**Screening crystals that contain tin by Debye temperature**

The aim is to find, among 12 crystals that contain tin, one with a Debye temperature of 408 K to within 9 K. Each candidate was calculated in turn with MACE-MPA-0 in MACE. From earlier calculations, the candidates have the following mean nearest-neighbour distances:

| candidate | structure | mean nearest-neighbour distance (Å) |
|---|---|---|
| Ge3Sn3N8 | P-6 | 1.908 |
| Ir3SnO8 | Immm | 2.003 |
| GeSnS2 | P4/mmm | 2.827 |
| Si4Ge3Sn2Pb2C5 | Pm | 2.091 |
| InCuSnO4 | Imma | 2.075 |
| CoRuSn4 | P4/mmm | 2.693 |
| La4Sn3 | I-43d | 3.269 |
| NiAuSn8 | C222 | 2.752 |
| ZnSnSe2 | R-3m | 2.801 |
| LiTiSnBiO6 | R3 | 2.048 |
| Pd5PtSn8 | P2/m | 2.752 |
| LaIn2Sn | P4/mmm | 3.337 |

Going by earlier results for crystals that contain tin, candidates with a larger mean nearest-neighbour distance should mostly have a lower Debye temperature, so the choice is made on that basis.

For Si4Ge3Sn2Pb2C5, the first candidate, the Debye temperature is 280 K. Too low. A smaller mean nearest-neighbour distance should help, so Ir3SnO8 (2.003 Å) comes next, giving 418 K. The last two results, taken on a straight line, point to a mean nearest-neighbour distance near 2.009 Å. Next is LiTiSnBiO6, closest at 2.048 Å. It gives 408 K. That identifies the crystal sought, and no further candidates are needed.